At what biaxial strain in the (0001) plane does the band gap of YAlO3 (P3m1) come to 2.845 eV, within 0.010 eV? To answer this, we ran calculations with PBEsol in VASP at a sequence of settings. The calculations could only be carried out at -1, 0, +1 and +2 %, so the answer has to be read from these settings.

The search opened with a run at +1 %, which gave 2.788 eV. As the value fell short of the target and one point could not show the way, we added a run at −1 %, which returned 2.915 eV. The last two runs, joined by a straight line, point to about +0.1 %. At 0 %, the nearest setting we could use, the calculation gave 2.851 eV. Since this is within the tolerance, the search was complete.